## Finding the biaxial strain in the (0001) plane that gives GaIn3O6 (R3) a chosen minimum direct gap

We want to find the biaxial strain in the (0001) plane at which GaIn3O6 (R3) has a minimum direct gap of 1.50 eV, give or take 0.01 eV. To do so, we run calculations with PBEsol in VASP. Only the following settings can be computed: -2.4, -1.6, -0.8 and 0 %.

A first calculation at 0 % yields 1.42 eV. The first run already used a setting at one end of the available range, and its result came out too low. That leaves only settings on one side to try, so the next run uses -1.6 %. It gives 1.48 eV. The last two points, joined by a straight line, suggest about -2.13 %. So the next run is at -2.4 %, the nearest setting, with a result of 1.50 eV. This is close enough to the target of 1.50 eV, so the search stops after three runs.